# Search among chromium-doped crystals that contain silicon for a target change in volume per atom

To find which of 9 chromium-doped crystals that contain silicon reaches a change in volume per atom of −0.8 % within 0.1 %, we ran PET-OMat-S calculations in UPET, one candidate at a time.

Earlier calculations had given the distance to the site's neighbours for every candidate, as shown in the following table.

| candidate | crystal structure | defect | mean distance to neighbours (Å) |
|---|---|---|---|
| WSiGe | I4mm | Cr-doped, cell of 27 atoms | 2.65 |
| LaFeSi | P4/nmm | Cr-doped, cell of 24 atoms | 2.42 |
| Si3N4 | P6_3/m | Cr-doped, cell of 28 atoms | 1.84 |
| Ti3V2Si3 | P6_3/mcm | Cr-doped, cell of 32 atoms | 2.51 |
| Si2GeN4 | Cc | Cr-doped, cell of 28 atoms | 1.84 |
| ScVSi2S2 | P4mm | Cr-doped, cell of 24 atoms | 2.58 |
| SiO2 | P4_2/mnm | Cr-doped, cell of 48 atoms | 1.93 |
| Si | diamond | Cr-doped, cell of 54 atoms | 2.40 |
| TiVSi4 | P2_1/m | Cr-doped, cell of 24 atoms | 2.59 |

Earlier results had shown that, for chromium-doped crystals that contain silicon, the distance to the site's neighbours and change in volume per atom mostly move in opposite directions, a larger distance to the site's neighbours going with a smaller change in volume per atom. This informed the choice.

For Cr-doped WSiGe, the first candidate, the result was −1.0 %. This was too low, so a crystal with a smaller distance to the site's neighbours came next: Cr-doped TiVSi4, whose distance to the site's neighbours is 2.59 Å. It gave −0.8 %. It was within the tolerance, so this crystal was the one sought and the search stopped.